The exercise asked which of 12 crystals of space group I4/mmm had a mean nearest-neighbour distance of 2.9262 Å, within 0.0300 Å. The mean nearest-neighbour distance was calculated with rev-vdW-DF2 in Quantum ESPRESSO, one candidate at a time. The table below listed the candidates with their mean atomic mass, which was known before the search began.

| candidate | mean atomic mass (u) |
|---|---|
| Ti2Te2C | 72.59 |
| PbF4 | 56.64 |
| WGe2 | 109.70 |
| HgI | 163.75 |
| Cd | 112.41 |
| HgF | 109.79 |
| In | 114.82 |
| LiCl | 21.20 |
| AuCl | 116.21 |
| Br | 79.90 |
| Ti2Se2C | 53.14 |
| InSe | 96.90 |

For crystals of space group I4/mmm, earlier results indicated that a higher mean atomic mass mostly went with a larger mean nearest-neighbour distance. We used this to choose among the candidates. We began with Ti2Se2C and obtained 2.2917 Å. The last value fell short of the target, so In, with its higher mean atomic mass of 114.82 u, was calculated next, giving 3.3330 Å. The linear estimate from the last two runs was a mean atomic mass of about 90.72 u. Among the crystals left, InSe, at 96.90 u, was nearest, and its calculation gave 2.6801 Å. Treating the last two results as lying on a straight line suggested a mean atomic mass of about 103.65 u, so WGe2, with 109.70 u, was calculated next, yielding 2.6867 Å. The value lay below the target, so the search moved to a higher mean atomic mass. For Cd, with 112.41 u, the calculation gave 2.9318 Å. This crystal met the target within the tolerance, and the search ended after five runs.